**Screening crystals of three elements for a chosen value of the maximum zone-centre phonon frequency without LO shift**

This section seeks, among 12 crystals of three elements, one whose maximum zone-centre phonon frequency without LO shift is 832 cm⁻¹ within 20 cm⁻¹. Each candidate is calculated in turn with r2SCAN+rVV10 in the unnamed code. Listed in the following table is the mean nearest-neighbour distance of each candidate, as obtained in earlier calculations.

\begin{tabular}{lrr}
\hline
candidate & structure & mean nearest-neighbour distance (Å) \\
\hline
GeSnSe2 & Pmc2\_1 & 2.599 \\
TiMoTe4 & P-6m2 & 2.751 \\
Al3As2P & P3m1 & 2.409 \\
AlRu2Mo & Heusler & 2.627 \\
MgZnO2 & P3m1 & 1.965 \\
Be3HgO4 & I-42m & 1.747 \\
W2SeS3 & P-3m1 & 2.429 \\
AlIn2As3 & P3m1 & 2.536 \\
Ga2CCl2 & P-3m1 & 2.303 \\
NbSnS4 & P-3m1 & 2.521 \\
ZnSeO4 & I4\_1/a & 1.711 \\
NbWS4 & P-6m2 & 2.440 \\
\hline
\end{tabular}

For crystals of three elements, earlier results indicate that a larger mean nearest-neighbour distance usually comes with a lower maximum zone-centre phonon frequency without LO shift. The search uses this as a guide.

Starting with NbSnS4, the calculation gives 383 cm⁻¹. To bring the value up, the next candidate is ZnSeO4, whose mean nearest-neighbour distance is smaller at 1.711 Å. The result is 841 cm⁻¹. With this result inside the tolerance, the search among crystals ends after two runs.